We run CP2K with PBE on BaHfFe2Si2 (P4mm) and change the biaxial strain in the (100) plane until the density lands on 6.60 g/cm³, within 0.02 g/cm³. The settings we can actually compute are -1.6, -0.8, 0, +0.8 and +1.6 %, and that is the full list.

Our first try is at 0 %, and it comes out at 6.52 g/cm³. Right now we are too low. Here the physics helps: stretching a crystal usually lowers its density. That points us to −1.6 %, which gives 6.68 g/cm³. A straight line through our last two results says about −0.80 %. We pick −0.8 %, the setting nearest to it, and get 6.60 g/cm³. That is within the tolerance, so we stop here after three runs.

The table below lists every run from above, in the order we ran them.

```
strain (%)  density (g/cm³)
0                      6.52
−1.6                   6.68
−0.8                   6.60
```